# The pressure that gives SrCaHf2O6 (P4/mmm) a chosen lattice parameter a

The target is a lattice parameter a of 5.7556 Å for SrCaHf2O6 (P4/mmm), within 0.0060 Å. The setting to vary is pressure. Each run uses PBE in CP2K 2026.2. The settings at which a calculation may be performed are restricted to 0, 3, 6 and 12 GPa.

A first calculation at 0 GPa gives 5.8092 Å. So far the result was too high. It is known that pressure usually shortens the lattice parameters. That pointed to 3 GPa as the next setting. The run gave 5.7748 Å.

A linear estimate from the last two runs points to about 4.7 GPa. The run at 6 GPa is the nearest possible. Its value is 5.7430 Å. The available settings cannot reach 5.7556 Å. The target lies between the results of the neighbours 3 GPa and 6 GPa. Each result is outside the tolerance. The nearer one belongs to 6 GPa: 5.7430 Å. On a straight line, the target would be reached at about 4.8 GPa.